### LaS (rock salt): the share of La replaced by Sc required for a given density

What share of La replaced by Sc brings the density of LaS (rock salt) to 4.471 g/cm³, within 0.100 g/cm³? This was settled by calculations with SevenNet-l3i5, using SevenNet 0.13.0. No runs can be made at settings other than 0, 33.3, 66.7 and 100 %.

The first run, at 100 %, gave 3.590 g/cm³.

Since the first run already used an extreme setting and its value came out too low, the search could only continue in one direction. The next run was made at 66.7 %, which gave 4.434 g/cm³. This agrees with the target of 4.471 g/cm³ within the tolerance. In total, two runs were made.